To find the biaxial strain in the (100) plane that brings the mean nearest-neighbour distance of Cu2ZnSnSe4 (I-4) to 2.4668 Å (within 0.0005 Å), I ran a series of PET-OMat-S calculations with UPET. For this one, runs can be done at -0.5, 0, +0.5 and +1 % and nowhere in between.

The run at 0 % is the starting point, and it yields 2.4640 Å. The value so far is too low. Since stretching a crystal usually moves its atoms apart, the next setting to try is +1 %, and that gives 2.4701 Å. Drawing a straight line through the last two points puts the target near +0.46 %. The closest setting I can use is +0.5 %, and it gives 2.4670 Å. That is within the tolerance, so the search stops here.

To keep things easy to follow, all runs are collected below in the order they were done.

```
strain (%)  mean nearest-neighbour distance (Å)
0                                        2.4640
1                                        2.4701
0.5                                      2.4670
```